### Exercise: tuning the strain normal to the plane of NiPtS2 (Pmmm) through the biaxial strain in the (001) plane

The strain normal to the plane of NiPtS2 (Pmmm) depends on the biaxial strain in the (001) plane. We look for the biaxial strain in the (001) plane at which it equals 2.3 %, within 0.2 %. All runs use PBE in CP2K. Runs are possible only at the settings -3, -1.5, +1.5 and +3 %.

We begin at +3 %. The result is −2.1 %. The value so far is too low. We know that a crystal that is stretched in a plane usually gets thinner across it. This tells us which side to search. The next setting is +1.5 %, and it gives −1.1 %. A linear estimate from the last two runs gives about −3.6 %. The nearest setting we can use is −3 %. There the value is 2.4 %. The tolerance is met. The search took three runs.